Here is our question. Which of 12 crystals of space group C2/m has a Debye temperature of 227.4 K, within 20.0 K? We calculate the Debye temperature for one candidate at a time, using PET-MAD-S 1.6 in UPET.

For each candidate, the volume per atom has been calculated before. These values are collected below.

```
candidate,volume per atom (Å³)
Hf2TiNbC4,11.548
AlWSe4,21.748
GaIn2Sb2As,24.874
YSc4AlN6,11.428
TiZnTl2S4,22.061
ZrTa3C2,14.439
NbWSi2Ge2,14.759
YScN2,13.073
TiTa2NbC4,10.905
AlWS4,18.862
Hf2SiGeO8,10.499
Ta2Cl,17.212
```

Here is a useful pattern from earlier results. Among crystals of space group C2/m, the Debye temperature is mostly lower when the volume per atom is larger. This guides the search.

We start with AlWS4. The calculation gives 365.6 K.

This result is too high. So we pick a crystal with a larger volume per atom. We choose TiZnTl2S4, whose volume per atom is 22.061 Å³. It gives 198.7 K.

A linear estimate from the last two results places the target near a volume per atom of 21.511 Å³. The closest remaining candidate is AlWSe4, at 21.748 Å³, giving 282.9 K.

This search ends without finding the wanted crystal. The results so far narrow the volume per atom down to a range. The search rule narrows it in the same way. That range runs from 21.748 Å³ to 22.061 Å³. No untried candidate has a volume per atom inside it. The closest we came was TiZnTl2S4, at 198.7 K.